Which of 8 crystals that contain antimony has a density of 9.17 g/cm³, within 0.08 g/cm³? We calculate the density of one candidate at a time with PBE in VASP 6.6.1.

For each candidate, the table lists the mean atomic mass, which is known beforehand.

| candidate | structure | mean atomic mass (u) |
|---|---|---|
| AlIn2TlSb4 | P-4m2 | 118.5 |
| BaCdSb2 | I4/mmm | 123.3 |
| InAg2SbO5 | P4mm | 59.1 |
| BSbO4 | P3_121 | 32.8 |
| AlGa3Sb2As2 | P3m1 | 78.7 |
| Ga2SbAs3 | Imm2 | 81.0 |
| Ga2InAu3Sb2 | Pmm2 | 136.1 |
| Al3SbAs2 | Cm | 58.8 |

Earlier data on crystals that contain antimony suggest that the mean atomic mass and the density rise together: a higher mean atomic mass mostly comes with a higher density. The choice of candidates follows this.

First up is Ga2SbAs3, yielding 5.17 g/cm³. Too low. We turn to Ga2InAu3Sb2, whose mean atomic mass is higher at 136.1 u, and obtain 9.12 g/cm³. That matches the target of 9.17 g/cm³, and the search ends after two runs.